Here we search among crystals. There are 15 crystals of space group Pnma to choose from. We want a band gap on the k-point mesh of 3.06 eV (within 0.20 eV). Each calculation uses VASP with PBE+U and covers one candidate. A gap below 0.1 eV counts as zero. We already know the volume per atom of every candidate from earlier calculations. Here they are.

```
candidate  volume per atom (Å³)
MgVAgO4                    12.5
LiMnAsO4                   12.1
CrAsO4F                    13.3
SrCrSbO4                   17.1
BaYCrO4                    13.8
GdZnCu4Au                  15.7
EuPtSb                     24.3
NdVO3                      12.3
EuGaIn4Au                  25.3
LiGdO2                     13.2
EuLuWC2                    17.8
MnFeAuO4                   12.0
LiEuP                      21.1
TbCrO3                     11.4
KGdF4                      15.0
```

Among crystals of space group Pnma, a larger volume per atom mostly goes with a smaller band gap on the k-point mesh. This guides our choice.

We begin with MnFeAuO4. Its calculated band gap on the k-point mesh is 0.00 eV.

With the result below the target, the search moved to TbCrO3, whose volume per atom is smaller at 11.4 Å³, and obtained 3.12 eV.

We have found the crystal we were looking for. The search is over.